The task is to find the thickness of a film with (010) faces that brings the mean nearest-neighbour distance of WP2 (Cmc2_1) to 2.3192 Å, within 0.0020 Å. Each run uses PBE in CP2K 2026.2. Only the settings 5.5, 11.1, 16.6 and 22.2 Å are available for this search.

At 22.2 Å, the first calculation gives 2.2858 Å.

The first result, from a setting at the end of the range, lies below the target. The remaining settings all lie on one side, and the search picks 11.1 Å from them. This run returns 2.2908 Å.

The last step moved the right way but not far enough, so the next run goes further, to 5.5 Å. It gives 2.3197 Å.

This result is close enough to 2.3192 Å, and the search ends after three runs.